Target: a minimum direct gap of 1.802 eV (within 0.010 eV) for AlGa4InN6 (Cm). The strain along [100] under uniaxial stress is varied and each setting is calculated with PBEsol in SIESTA. Structures used here come from an earlier relaxation with LDA. The entries for this crystal cover -1, 0, +1 and +2 % and no other settings.

Starting at 0 %, the run gives 1.766 eV. The value is below the target. With one point the direction is unknown, so the next run is at −1 %, giving 1.823 eV. Between the neighbouring settings −1 % and 0 %, the result crosses the target of 1.802 eV, but both values miss the tolerance. Closest is −1 %, giving 1.823 eV. A straight line through the two results meets the target at roughly −0.6 %.